Among 12 films that contain selenium, one with an ionisation energy of 5.16 eV within 0.07 eV is sought. Candidates are calculated one after another using PBE0@PBE in GPAW. The crystal structures were relaxed beforehand with r2SCAN. Each candidate's band gap has been determined in earlier calculations. The values are as follows.

```json
[
  {"candidate": "Pb2SeS(100)", "crystal structure": "Pmn2_1", "film": "4.3 Å", "band gap (eV)": 2.94},
  {"candidate": "Pb3Se2S(010)", "crystal structure": "Immm", "film": "12.1 Å", "band gap (eV)": 2.36},
  {"candidate": "Lu2Se3(010)", "crystal structure": "Immm", "film": "11.0 Å", "band gap (eV)": 3.16},
  {"candidate": "Ga2SeS(100)", "crystal structure": "Pmn2_1", "film": "9.3 Å", "band gap (eV)": 2.52},
  {"candidate": "CdSe(110)", "crystal structure": "zinc blende", "film": "6.5 Å", "band gap (eV)": 2.98},
  {"candidate": "TlAgSe(010)", "crystal structure": "Pnma", "film": "9.2 Å", "band gap (eV)": 2.52},
  {"candidate": "MgBeSe2(11-20)", "crystal structure": "P3m1", "film": "7.8 Å", "band gap (eV)": 4.70},
  {"candidate": "Zn2CdSe3(11-20)", "crystal structure": "P3m1", "film": "4.1 Å", "band gap (eV)": 3.86},
  {"candidate": "Zn5SeS4(100)", "crystal structure": "Imm2", "film": "3.8 Å", "band gap (eV)": 4.63},
  {"candidate": "Al2Se3(010)", "crystal structure": "Cc", "film": "10.0 Å", "band gap (eV)": 3.46},
  {"candidate": "ZnCd2Te2Se(010)", "crystal structure": "Imm2", "film": "4.4 Å", "band gap (eV)": 3.02},
  {"candidate": "BaSe(001)", "crystal structure": "rock salt", "film": "13.3 Å", "band gap (eV)": 3.52}
]
```

Earlier results for films that contain selenium show that those with a larger band gap mostly have a higher ionisation energy. This trend guides the choice of candidates.

The first candidate is TlAgSe(010), with an ionisation energy of 5.71 eV. The value lies above the target. The search therefore moves to Pb3Se2S(010), with a smaller band gap of 2.36 eV, and obtains 5.20 eV. This crystal thus meets the target of 5.16 eV within the tolerance and ends the search after two runs.